**On the share of Ta replaced by Zr needed for a given lattice parameter a in TaC (rock salt)**

For TaC (rock salt), the aim is a lattice parameter a of 4.440 Å, within 0.010 Å, and the share of Ta replaced by Zr needed for it is sought through calculations with PBEsol in GPAW. Runs could be performed at 0, 25, 50, 75 and 100 % and at no other settings.

To begin with, a run at 25 % gives 4.492 Å. Since the value is too high and a single run gives no direction, a second one follows at 50 %, yielding 4.543 Å. On the opposite side, at 0 %, the value becomes 4.445 Å, the previous step having gone the wrong way. The result falls within the tolerance, which concluded the search.